For WMo3Se4S4 (Cm), the strain along [001] under uniaxial stress was sought at which the volume per atom equalled 18.858 Å³ to within 0.040 Å³. All runs used PBE+D3(BJ) in the unnamed plane-wave code. Only the settings 0, +1.5, +3 and +4.5 % were available for runs.

The first run, at +3 %, gave 18.957 Å³. It was known that stretching a crystal usually gives it more volume. As the current value was too high, the search moved to +1.5 %, which gave 18.781 Å³. The search ended without a match. +1.5 % and +3 % were adjacent settings whose results bracketed 18.858 Å³, yet both fell outside the tolerance. +1.5 % came closest at 18.781 Å³, and a straight line between the two results reached the target at roughly +2.2 %.